### Adjustment of biaxial strain in the (010) plane for a prescribed mean nearest-neighbour distance of NiPdSi2 (Pmn2_1)

Sought: the biaxial strain in the (010) plane that gives NiPdSi2 (Pmn2_1) a mean nearest-neighbour distance of 2.3128 Å, within 0.0010 Å. All runs were made with PBEsol in VASP. No settings other than -3.6, -2.4, -1.2 and 0 % were considered in the calculations.

The search is started at -1.2 %, where 2.3241 Å is obtained.

The next run used -3.6 %, which gave 2.3121 Å. This setting was chosen on the side indicated by physics, since stretching a crystal usually moves its atoms apart and the preceding value was too high.

The deviation from the target is within the tolerance. The search was therefore closed.

Interpolation between the runs places the exact value of 2.3128 Å at about -3.46 %.